# Finding the pressure that gives Ga4SeS3 (P3m1) a chosen density

The question here is which pressure brings the density of Ga4SeS3 (P3m1) to 4.641 g/cm³ within 0.020 g/cm³. It is answered with PBE+D3(BJ) calculations in Quantum ESPRESSO. The choice is limited to 0, 1, 2 and 4 GPa, because runs were possible only at these settings.

Starting at 2 GPa gives a value of 4.476 g/cm³.

Up to this point the value was too low. It is known that pressure raises the density, so the search moved to 4 GPa and obtained 4.645 g/cm³. The difference from the target is within the tolerance, and the search was complete after two runs.